Which of the crystals that contain phosphorus has the wanted band gap

Using VASP 6.6.1 with r2SCAN, the band gap is calculated for one of 9 crystals that contain phosphorus after another, until one comes within 0.050 eV of 0.743 eV. Each crystal structure had first been relaxed with PBE, and these calculations build on that. The table below gives the known mean atomic mass for each candidate.

<table>
<tr><th>candidate</th><th>mean atomic mass (u)</th></tr>
<tr><td>Cr2AsP (P-6m2)</td><td>52.5</td></tr>
<tr><td>MgVPI (P4/mmm)</td><td>58.3</td></tr>
<tr><td>AlPO4 (P3_221)</td><td>20.3</td></tr>
<tr><td>MoAsP (Cmc2_1)</td><td>67.3</td></tr>
<tr><td>Mo3PC2 (R32)</td><td>57.1</td></tr>
<tr><td>TaNbP2 (Pmc2_1)</td><td>84.0</td></tr>
<tr><td>Al2B2PN3 (P3m1)</td><td>18.6</td></tr>
<tr><td>GaInP2 (P3m1)</td><td>61.6</td></tr>
<tr><td>Al3GaP2N2 (Cmc2_1)</td><td>30.1</td></tr>
</table>

For crystals that contain phosphorus, earlier results point to a simple pattern: the mean atomic mass and the band gap tend to move in opposite directions. A higher mean atomic mass mostly means a smaller band gap, and the choice follows from that.

The first crystal calculated is Mo3PC2. Its band gap is 0.000 eV. Too low. Moving to a lower mean atomic mass, the next choice is Cr2AsP (52.5 u), which yields 0.000 eV. That is below the target. Next comes Al3GaP2N2, with a lower mean atomic mass of 30.1 u, and it gives 0.570 eV. From a straight line through the last two points, the target corresponds to a mean atomic mass of roughly 23.3 u. Among the remaining crystals, AlPO4 with 20.3 u comes closest. It gives 6.166 eV. After four runs, the search ends without a match. The results so far and the rule that guided the search point to a mean atomic mass between 20.3 u and 30.1 u, but none of the untried candidates falls in that range. The closest result was that of Al3GaP2N2, at 0.570 eV.